We screen 11 crystals of space group Cm for a formation energy of -0.458 eV/atom, within 0.040 eV/atom, calculating one candidate after another with r2SCAN+rVV10 in VASP. The candidates, with their known mean atomic mass:

```
candidate,mean atomic mass (u)
PtSn2Se3S3,85.1
MgPbSe2,97.4
MoTeSe,100.8
NbWMoS6,62.8
GeBiSbTe4,130.5
Sn2SeS3,68.8
NbWS4,67.5
InGeSbTe4,117.1
TaW3S8,82.4
ZnPbSe2,107.6
ScGeSbTe4,107.1
```

In crystals of space group Cm, earlier results link a higher mean atomic mass mostly to a higher formation energy. This trend guides which candidate comes next.

First, TaW3S8 is calculated: -1.039 eV/atom. To raise the result, GeBiSbTe4 is chosen for its higher mean atomic mass of 130.5 u. It gives -0.134 eV/atom. A straight line through the last two points meets the target at a mean atomic mass of about 113.3 u, so InGeSbTe4 (117.1 u) is next. It gives -0.190 eV/atom. The result is too high. Next is MgPbSe2, whose mean atomic mass is lower (97.4 u), giving -0.855 eV/atom. The last two results, joined by a straight line, point to a mean atomic mass of about 109.2 u. The nearest candidate left is ZnPbSe2 (107.6 u), which gives -0.539 eV/atom. Search outcome: none found. The rule guiding the search, together with the values obtained so far, points to a mean atomic mass from 107.6 u to 117.1 u. None of the remaining candidates lies in this interval. The nearest value, -0.539 eV/atom, was obtained for ZnPbSe2.